This section determines the thickness of a film with (110) faces that brings the mean nearest-neighbour distance of Al (fcc) to 2.7798 Å, to within 0.0020 Å, using SevenNet-0 as implemented in SevenNet 0.13.0. Calculations are available only at the settings 5.7, 7.1, 8.5 and 9.9 Å.

A first calculation at 8.5 Å gives a value of 2.7734 Å. This is too low. A single run does not show which way the setting should move, so a second run is made at 7.1 Å. It gives 2.7620 Å. Moving the setting this way made the result worse, so the next run is placed on the other side, at 9.9 Å, where it gives 2.7801 Å. That result is within the tolerance, and the search is complete after three runs.